Looking for the biaxial strain in the (0001) plane that gives NbMoN2 (P-6m2) the wanted density

We want the density of NbMoN2 (P-6m2) at 8.438 g/cm³, within 0.020 g/cm³, and need the biaxial strain in the (0001) plane that gets us there. Method: PW91, program: SIESTA 5.4.2. The available settings are limited to -2, -1, 0, +1 and +2 %, and the answer must be sought among these.

We started at 0 % and got 8.551 g/cm³. With the value too high and knowing that stretching a crystal usually lowers its density, we step over to +1 %. That run gives 8.437 g/cm³.

That is within the tolerance, so the search stops here after two runs. By interpolation between runs, 8.438 g/cm³ exactly would sit at about +0.99 %.